### Screening crystals that contain indium for a given effective hole mass

Here is how I searched 15 crystals that contain indium for an effective hole mass of 2.5 mₑ, to within 0.1 mₑ. Each candidate was calculated separately with PBEsol in VASP 6.6.1. For each candidate, the minimum direct gap is known from calculations done before:

| candidate | minimum direct gap (eV) |
|---|---|
| AlGa2In2N5 (R3m) | 0.5 |
| SrLiIn3P4 (P-43m) | 0.4 |
| YAl3InN5 (Imm2) | 1.5 |
| Al3InAs2P2 (P-4m2) | 1.2 |
| Sc3In5N8 (P222) | 1.3 |
| KInSe2 (I4/mcm) | 1.7 |
| RbInBr4 (P2_1/c) | 2.0 |
| Sc3Ga2InN6 (C2) | 1.7 |
| In2AgF3 (P-3m1) | 1.1 |
| CsInSe3 (P2_1/c) | 1.4 |
| GaInTeS (Pmn2_1) | 1.0 |
| YAl2InN4 (Pmmm) | 1.2 |
| GaInCdO4 (R3m) | 0.6 |
| ZnAlInTe2S2 (C2) | 0.9 |
| ScIn3B2N6 (Cm) | 0.5 |

The choice was guided by earlier results on crystals that contain indium: those with a larger minimum direct gap mostly also have a larger effective hole mass.

1. I started with SrLiIn3P4, whose effective hole mass came out at 0.2 mₑ.
2. Too low. Next I took RbInBr4, whose minimum direct gap is larger (2.0 eV), and got 2.5 mₑ.

So this is the crystal I was looking for, and I stopped after two runs.